### Setting the volume per atom of LaNbSi2O8 (I-4m2) by varying the biaxial strain in the (001) plane

We determine the biaxial strain in the (001) plane at which LaNbSi2O8 (I-4m2) has a volume per atom of 12.330 Å³. The tolerance is 0.020 Å³. Calculations use PBE as implemented in GPAW 26.7.0. Calculations are available only at 0, +0.75, +1.5 and +2.25 %.

We begin with +1.5 %, which gives 12.457 Å³.

The result to date is too high. The next step follows from the fact that stretching a crystal usually gives it more volume. Setting +0.75 % gives 12.320 Å³.

This is within the tolerance, so no further run is needed.

Interpolating the runs, we estimate that +0.805 % would give exactly 12.330 Å³.